Screening crystals of the WC type by density

The question here is which of 13 crystals of the WC type has a density of 9.518 g/cm³, within 0.400 g/cm³. We calculate the density one candidate at a time, with r2SCAN in VASP. The table below lists the mean atomic mass of each candidate, which is already known.

| candidate | mean atomic mass (u) |
|---|---|
| PtMo | 145.52 |
| InN | 64.41 |
| MoC | 53.98 |
| GeC | 42.32 |
| CdAu | 154.69 |
| MnFe | 55.39 |
| CoAg | 83.40 |
| WN | 98.92 |
| IrRu | 146.64 |
| SnC | 65.36 |
| AlAg | 67.43 |
| SiC | 20.05 |
| ZrGa | 80.47 |

Earlier results for crystals of the WC type show that those with a higher mean atomic mass mostly have a higher density. This guides which candidate to try next. We start with WN, which gives 16.171 g/cm³. Too high, so we pick a candidate with a lower mean atomic mass. GeC has 42.32 u and gives 6.332 g/cm³. The last two results, joined by a straight line, point to a mean atomic mass near 60.65 u. Running InN, whose mean atomic mass of 64.41 u is the nearest among those left, gives 8.146 g/cm³. A linear estimate from the last two results points to a mean atomic mass of roughly 81.12 u. We take ZrGa, at 80.47 u the nearest one left, and obtain 6.710 g/cm³. For ZrGa, the value went the wrong way despite the rule of thumb. The mean atomic mass does not tell the whole story. We need to go up, so we try CoAg, whose mean atomic mass of 83.40 u is higher. The calculation gives 9.628 g/cm³. This is the crystal we were looking for, and the search ends here.